# Which of the crystals of space group C222 has the wanted band gap

The task is to find, among 10 crystals of space group C222, a crystal whose band gap is 4.135 eV within 0.200 eV. Calculations with optB88-vdW in CP2K 2026.2 treat one candidate after another. Earlier calculations give the mean nearest-neighbour distance of each candidate:

| candidate | mean nearest-neighbour distance (Å) |
|---|---|
| Si2GeO6 | 1.6342 |
| W2MoSi6 | 2.5778 |
| Ta2NbGe6 | 2.7014 |
| TiSi2O6 | 1.6458 |
| Ti3GeO8 | 1.9284 |
| HfTi3O8 | 1.9514 |
| Si2SnO6 | 1.6565 |
| ZrTi3O8 | 1.9537 |
| ZrTi2TaSi4Ge4 | 2.6278 |
| TaNb2Ge6 | 2.7062 |

For crystals of space group C222, previous calculations show a trend: as the mean nearest-neighbour distance rises, the band gap mostly falls. A larger mean nearest-neighbour distance therefore suggests a smaller band gap.

For ZrTi2TaSi4Ge4, calculated first, the result is 0.000 eV.

Too low. The next candidate should have a smaller mean nearest-neighbour distance, so we take Si2GeO6 (1.6342 Å). Its result is 4.485 eV.

Based on a straight line through the last two values, the target lies at a mean nearest-neighbour distance of approximately 1.7117 Å. The closest candidate not yet calculated is Si2SnO6, at 1.6565 Å, and its result is 3.279 eV.

This is too low, so a crystal with a smaller mean nearest-neighbour distance is next: TiSi2O6, with 1.6458 Å. It gives 4.094 eV.

This crystal is therefore the one sought, and the search ends after four runs.